Screening films that contain hydrogen for a given ionisation energy

The ionisation energy of 11 films that contain hydrogen is calculated one candidate after another with HSE06@PBE in GPAW 26.7.0, until one is within 0.20 eV of 5.22 eV. The crystal structures had been relaxed with PBEsol before these calculations. The following table gives the band gap of every candidate. These values come from earlier calculations.

```
candidate         crystal structure                     film  band gap (eV)
Li2HIO(001)                    Pnma                    6.5 Å          4.911
YHSe(11-20)                   P-6m2                    3.8 Å          1.987
Sr2MgH5Cl(10-10)                  –   9 Å, Cl at the surface          3.324
Mg2OsH6(111)                  Fm-3m                   15.3 Å          4.558
Na2HCl(11-20)                  R-3m                    5.6 Å          4.014
CsHF2(100)                   I4/mcm                    6.1 Å          8.387
MgZnHF3(110)                   Cmcm                   13.5 Å          7.133
BaHCl(100)                        –   9 Å, Ba at the surface          4.626
K2MgH2F2(001)                I4/mmm                    6.6 Å          4.346
NaHS(100)                         –  11 Å, Na at the surface          4.101
NaLi2H3(10-10)                P-3m1                    7.9 Å          3.008
```

The choice was guided by earlier results for films that contain hydrogen, in which a larger band gap mostly comes with a higher ionisation energy.

The first candidate is NaLi2H3(10-10), with an ionisation energy of 4.24 eV. The value is under the target. Next is NaHS(100), whose band gap is larger, at 4.101 eV. The result is 5.75 eV. A straight line through the last two results puts the target at a band gap of about 3.717 eV. Of the candidates left, Na2HCl(11-20) comes nearest, with 4.014 eV, and it gives 5.35 eV. The result matches the target of 5.22 eV, so this is the crystal sought. The search took three runs.